To find the strain along [001] under uniaxial stress at which ZrHfO4 (Cmmm) has a band gap of 6.610 eV (within 0.009 eV), I ran GLLB-SC calculations in GPAW 26.7.0. These runs start from structures that had already been relaxed with PBEsol. Calculations can only be done at -1.6, -0.8, 0, +0.8 and +1.6 %.

Starting at 0 %, the result is 6.717 eV. The result lies above the target, so a second point is needed to find the direction. At +1.6 % the value is 6.795 eV.

The straight line through the two most recent points crosses the target at about −2.19 %. Running at −1.6 %, the nearest option, gives 6.614 eV. The value is acceptably close to 6.610 eV, so no further runs are needed.